This section determines the biaxial strain in the (001) plane at which HfTiO4 (C2/m) has a volume per atom of 12.71 Å³, within 0.03 Å³, using MACE-MPA-0 in MACE 0.3.16. At present, runs can be set up at -2.4, -1.2, 0, +1.2 and +2.4 % only.

The first run, at 0 %, gives 13.00 Å³.

So far the value is too high. Since stretching a crystal usually gives it more volume, the next setting lies on the side that corrects this, and -1.2 % gives 12.85 Å³.

From a linear estimate through the last two runs, the target lies at about -2.3 %. The closest setting, -2.4 %, gives 12.70 Å³.

This lies within the tolerance, and the search ends here.